### Finding the biaxial strain in the (0001) plane that gives Ge2PbSe3 (P-3m1) a wanted density

Here we search for the biaxial strain in the (0001) plane that gives Ge2PbSe3 (P-3m1) a density of 6.49 g/cm³, within 0.01 g/cm³, using PBE in GPAW 26.7.0. Only the settings -0.8, 0, +0.8 and +1.6 % are available for runs.

The search begins at 0 %, which gives 6.55 g/cm³.

The value is too high. Since stretching a crystal usually lowers its density, the next setting to try is +0.8 %, which gives 6.49 g/cm³.

That is close enough to 6.49 g/cm³, so we stop.